## Finding a target mean nearest-neighbour distance among crystals that contain magnesium

The task is to find, among 14 crystals that contain magnesium, a crystal with a mean nearest-neighbour distance of 2.535 Å, within 0.050 Å. We calculate the mean nearest-neighbour distance for one candidate after another, with SevenNet-l3i5 in SevenNet 0.13.0.

We already know the mean atomic mass of each crystal, and the table gives these values.

```
candidate	structure	mean atomic mass (u)
Mg2CuGeO4	R3m	31
MgZn4HgO6	Cm	49
La2MgMnO6	R-3	45
BaMgZrHfO6	Pmmm	53
MgZnAgGe	F-43m	68
MgZn2SiO5	P4/nmm	29
Li2MgNb2O7	I4/mmm	28
MgCd2S3	P6_3mc	58
LiMg	CsCl type	16
Ca6MgTl	R-3m	59
MgZnTe2	P-31m	86
Mg2Bi	I4/mmm	86
Mg3HgTeS3	Cm	62
MgGaInO4	R3m	39
```

The choice is guided by what earlier results show for crystals that contain magnesium. Within this group, a higher mean atomic mass mostly comes with a larger mean nearest-neighbour distance.

Our starting candidate is MgZnAgGe. Its mean nearest-neighbour distance turns out to be 2.879 Å. That lies above the target, so we look for a lower mean atomic mass. The choice is BaMgZrHfO6, whose mean atomic mass is 53 u, and the result is 2.246 Å. The last two results give a linear estimate. The target should lie at a mean atomic mass of about 60 u. Among those left, Ca6MgTl is closest at 59 u. It yields 3.492 Å. A linear estimate gives a mean atomic mass of about 54 u. Among the remaining candidates, MgCd2S3 comes closest at 58 u. It gives 2.520 Å. With this, the target of 2.535 Å is met, and the search among the crystals ends.